Among 13 crystals that contain aluminium, the one with a minimum direct gap of 4.69 eV is to be found, to within 0.10 eV. The candidates are calculated one at a time in SIESTA with PBEsol+D3(BJ). The crystal structures used here had been relaxed beforehand with a different method, PBEsol. The mean atomic mass of each candidate is already known and is listed in the following table.

```
candidate         mean atomic mass (u)
Al2O3 (C2/m)                        20
AlN (wurtzite)                      20
InAlN2 (Pna2_1)                     42
Al3AsPN (Imm2)                      33
Al5InN6 (P3m1)                      28
Al2InAs3 (I-4m2)                    66
AlGaIn2O6 (R3)                      42
AlInAs2 (P-4m2)                     73
Al3SbAs2 (Imm2)                     59
AlP (wurtzite)                      29
InAlN2 (I-42d)                      42
AlGa5N6 (P3m1)                      38
AlGa2Sb3 (Imm2)                     89
```

Earlier results for crystals that contain aluminium show that those with a higher mean atomic mass mostly have a smaller minimum direct gap. This is used to guide the choice of the next candidate.

A value of 0.41 eV is obtained for Al3AsPN, the first candidate. The result lies below the target. For this reason Al2O3 is taken next, as its mean atomic mass is lower (20 u). A value of 4.66 eV is obtained. With this crystal the target is reached, so no further candidates need to be calculated.